This section looks for the pressure that gives CSO (R3m) a refractive index at 589 nm with excitons of 1.663, within 0.007. All runs use G0W0+BSE in VASP. A prior relaxation with HSE06+D3 provided the structures for these calculations. Calculations are available only at 0, 0.5, 1 and 2 GPa.

The first run is at 0 GPa. It gives 1.580. A value that is too low came from the first run. That run used a setting at the end of the range. The remaining candidates all lie on one side. 1 GPa comes next. The result is 1.666. This value is close enough to the target. The search is complete. By interpolation, the setting for exactly 1.663 is about 0.965 GPa.